Search over pressure for BaCaHf2O6 (P4/mmm): the volume per atom should come to 13.846 Å³ within 0.030 Å³. Calculations: r2SCAN, the unnamed code. Only the settings 0, 3, 6 and 9 GPa are open for runs.

The first run, at 0 GPa, gives 14.089 Å³. The value so far is too high. Since pressure lowers the volume per atom, the next setting is 3 GPa, which gives 13.856 Å³. This meets the target within the tolerance, and no further runs are needed.